The task is to find, among 13 crystals of three elements, the one with a formation energy of -3.1401 eV/atom within 0.1000 eV/atom. Calculations with PBEsol in SIESTA treat the candidates one by one. The following table gives the mean nearest-neighbour distance of each candidate from earlier calculations.

```json
[
  {"candidate": "Y3AlO6 (R3)", "mean nearest-neighbour distance (Å)": 2.034},
  {"candidate": "GaSbAs2 (R3m)", "mean nearest-neighbour distance (Å)": 2.548},
  {"candidate": "BaLu2Ti (P-6m2)", "mean nearest-neighbour distance (Å)": 3.130},
  {"candidate": "HfSi3O8 (P3m1)", "mean nearest-neighbour distance (Å)": 1.646},
  {"candidate": "Ge2Sb2Te5 (Cm)", "mean nearest-neighbour distance (Å)": 2.870},
  {"candidate": "MgGeO2 (Cmc2_1)", "mean nearest-neighbour distance (Å)": 1.967},
  {"candidate": "AuSn8Sb (C222)", "mean nearest-neighbour distance (Å)": 2.918},
  {"candidate": "Mg2CdO3 (R3)", "mean nearest-neighbour distance (Å)": 2.010},
  {"candidate": "Nb6AuPt (Pm-3)", "mean nearest-neighbour distance (Å)": 2.627},
  {"candidate": "Hf3SnO8 (C2/m)", "mean nearest-neighbour distance (Å)": 2.077},
  {"candidate": "Rb5Sr2Bi3 (I4/mmm)", "mean nearest-neighbour distance (Å)": 3.657},
  {"candidate": "MgAgSb (half-Heusler)", "mean nearest-neighbour distance (Å)": 2.825},
  {"candidate": "Hf2BC (R-3m)", "mean nearest-neighbour distance (Å)": 2.329}
]
```

Among crystals of three elements, a larger mean nearest-neighbour distance mostly goes with a higher formation energy, according to earlier results. The search uses this to choose candidates.

Y3AlO6 comes first and gives -3.5193 eV/atom.

The value is too low, so Hf3SnO8, with a larger mean nearest-neighbour distance of 2.077 Å, comes next and gives -3.1394 eV/atom.

This crystal meets the target of -3.1401 eV/atom, so no further candidate follows.